Task: find the strain along [001] under uniaxial stress at which the mean nearest-neighbour distance of Fe3NiB4 (Imm2) reached 1.934 Å, within 0.001 Å. Calculations were run with MACE-MPA-0 in MACE. We could run the calculations at -3, -2, -1 and 0 %, and at no other settings.

Run 1 was made at 0 % and gave 1.951 Å. So far the result was too high. It is known that stretching a crystal usually moves its atoms apart. On that basis −1 % was chosen next. It gave 1.950 Å. Since the last step had not gone far enough, the next run went further, to −2 %, and gave 1.942 Å. Fitting a straight line to the last two runs gave about −3.0 %. The closest setting on hand, −3 %, was run next and gave 1.934 Å. The search ended here, since the result was inside the tolerance. Total: four runs.